The question addressed is which biaxial strain in the (100) plane brings the volume per atom of SrCaGa2H2F8 (I4/mmm) to 13.466 Å³, within 0.040 Å³. Answers are obtained from PET-OMat-S calculations carried out in UPET. Calculations are available only at the following settings: -2, -1, 0, +1 and +2 %.

Starting at 0 %, one obtains 13.866 Å³. So far the value is too high. It is known that stretching a crystal usually gives it more volume. The search therefore moves to -1 %, and the result is 13.675 Å³. A linear estimate from the last two runs places the target near -2.1 %. The closest setting available is -2 %, which yields 13.479 Å³. The result at -2 %, 13.479 Å³, is sufficiently close to 13.466 Å³. In total, three runs were needed.